### Tuning the mean nearest-neighbour distance of Si3Ge2Sn3C4 (Cm) by share of Sn replaced by Pb

This memo reports a search for the share of Sn replaced by Pb at which Si3Ge2Sn3C4 (Cm) has a mean nearest-neighbour distance of 2.0672 Å, to within 0.0010 Å. All runs use PET-OMat-S in UPET 0.3.1. Runs are available only at 0, 33.3, 66.7 and 100 %.

At 100 %, the starting point, the result is 2.0920 Å.

The first run used the setting at one end of the range, and its value came out too high. Only settings on one side remain, so 66.7 % is next. It gives 2.0774 Å.

On a linear estimate the target lies at about 43 %. Running at the nearest available setting, 33.3 %, yields 2.0709 Å.

From the last two points, a linear estimate places the target at about 14 %. The run at 0 %, the closest setting, returns 2.0672 Å.

This lies within tolerance of the target of 2.0672 Å, and the search ends after four runs.

All runs described above are listed below in the order they were made.

```
share replaced (%)  mean nearest-neighbour distance (Å)
100                                              2.0920
66.7                                             2.0774
33.3                                             2.0709
0                                                2.0672
```